Which of 10 films with (0001) faces reaches a maximum atomic spin moment of 3.4 μB within 0.1 μB? We answer this by calculating each candidate in turn with PBE in FLEUR MaX-R8.1. The structures come from a prior relaxation with PBEsol. From earlier calculations, the density of states near the Fermi level of each candidate is known:

| candidate | crystal structure | film | DOS within 0.2 eV of the Fermi level (states/eV per atom) |
|---|---|---|---|
| CoRu(0001) | – | 9 Å, Co at the surface | 1.3 |
| FeCoPt(0001) | – | 12 Å, Pt at the surface | 0.8 |
| NiPdPt(0001) | – | 13 Å, Pd at the surface | 1.5 |
| Mn3Ni3Sn2(0001) | – | 8 Å, Ni at the surface | 0.8 |
| GaCo3(0001) | P6_3/mmc | 8.1 Å | 1.2 |
| Fe3Ni2(0001) | R-3m | 8.1 Å | 1.2 |
| CrSn2(0001) | – | 7 Å, Cr at the surface | 0.7 |
| GaFe3(0001) | P6_3/mmc | 8.2 Å | 0.8 |
| Ni(0001) | hcp | 14.1 Å | 2.0 |
| Pr2O3(0001) | P-3m1 | 5.9 Å | 1.9 |

The choice follows a trend in earlier results for films with (0001) faces: a higher density of states near the Fermi level usually comes with a smaller maximum atomic spin moment.

We begin with Pr2O3(0001), which gives 1.9 μB. The result falls short of the target. We therefore pick GaCo3(0001), whose density of states near the Fermi level is lower at 1.2 states/eV per atom, and obtain 1.6 μB. Against expectation from the density of states near the Fermi level, the value for GaCo3(0001) lies further from the target. We carry on with the search. Since the value lies below the target, we choose a lower density of states near the Fermi level and calculate CrSn2(0001) (0.7 states/eV per atom), which gives 3.4 μB. It is the crystal the search is after, so no further candidate is checked.